# Locating the shear strain between [0001] and [1-100] at which TaW6Mo (R-3m) reaches the wanted mean nearest-neighbour distance

We look for the shear strain between [0001] and [1-100] that gives TaW6Mo (R-3m) a mean nearest-neighbour distance of 2.7429 Å, to within 0.0004 Å, using PET-OMat-S in UPET. The only settings we can calculate are 0, +2.25, +4.5 and +6.75 %.

At 0 % the calculation returns 2.7448 Å. The value from the first run, at an end of the range, is too high. The search therefore continues on the remaining side with +2.25 %, and the result is 2.7439 Å.

The linear estimate from the last two runs points to +4.7 %. We run at +4.5 %, the closest setting we have, and get 2.7429 Å. That is within the tolerance. The search takes three runs in total.